At what biaxial strain in the (110) plane does NiPt3 (Cu3Au type) reach a volume per atom of 14.27 Å³, within 0.01 Å³? To find out, I run calculations with PBE in Quantum ESPRESSO. The calculations can be set up at -3.6, -2.4, -1.2 and 0 %, and at no other settings.

At 0 % the result is 14.54 Å³. The value so far is too high. Since stretching a crystal usually gives it more volume, the next run moves to −1.2 %, which gives 14.37 Å³.

The straight line through the two latest points crosses the target at roughly −1.9 %. At −2.4 %, the nearest setting, the value is 14.27 Å³. That is close enough to the target of 14.27 Å³, and the search stops after three runs.